## Setting the density of RbHf2GaO6 (P4/mmm) by varying the pressure

At which pressure does the density of RbHf2GaO6 (P4/mmm) reach 7.43 g/cm³, within 0.02 g/cm³? Calculations with PBEsol in Quantum ESPRESSO 7.5 answer this. Runs can only be done at 0, 2.5, 5, 7.5 and 10 GPa. Nothing in between is available.

We start at 10 GPa and obtain 7.47 g/cm³. The value so far is too high. Since pressure raises the density, the next run moves to 5 GPa, which gives 7.27 g/cm³. The target lies between the results at 5 GPa and 10 GPa, so the next run is at 7.5 GPa, between them. It gives 7.37 g/cm³. The target lies between the results for 7.5 GPa and 10 GPa, two neighbouring settings, but neither result is within the tolerance. The closest is 10 GPa, with 7.47 g/cm³. A straight line between the two results reaches 7.43 g/cm³ at about 9.0 GPa.

For reference, the runs are collected here in the order in which they were carried out.

```
pressure (GPa)  density (g/cm³)
10                         7.47
5                          7.27
7.5                        7.37
```